I search 16 crystals of space group Cm for a Debye temperature of 410 K ± 10 K, calculating one candidate after another with MACE-MPA-0 in MACE 0.3.16.

Each candidate's mean atomic mass is known in advance. The table gives it.

| candidate | mean atomic mass (u) |
|---|---|
| CdPb3Te2Se2 | 143.4 |
| ScInN2 | 46.9 |
| PtIr7SiGe7 | 129.8 |
| Co7PtSiGe7 | 71.5 |
| Al2Ga4Sb3P3 | 65.9 |
| Al5NiCu4 | 44.8 |
| Ta3Nb2VN3 | 91.3 |
| GaIn2As3 | 87.4 |
| B4SbAsP2 | 37.7 |
| GdAl2GaO6 | 37.7 |
| Al5Ni2CuPtIr | 70.3 |
| Al2Ga2InAs2P3 | 55.1 |
| CoNiPd2 | 82.6 |
| HfTa3NbC5 | 87.4 |
| Al6Ga2As7P | 53.5 |
| LuGa2InO6 | 52.5 |

I rely on a trend from earlier results for crystals of space group Cm: those whose mean atomic mass is higher mostly have a Debye temperature that is lower.

1. Starting with GdAl2GaO6, I obtain 466 K.
2. That is too high, so I turn to a crystal with a higher mean atomic mass: Al6Ga2As7P, at 53.5 u. It gives 357 K.
3. A linear estimate places the target at about 45.8 u in mean atomic mass. Among the remaining crystals, Al5NiCu4 (44.8 u) is nearest. Its result is 485 K.
4. The linear estimate from the last two runs is a mean atomic mass near 49.9 u. The closest remaining candidate is LuGa2InO6, at 52.5 u. It gives 406 K.

This crystal meets the target, which ends the search after four runs.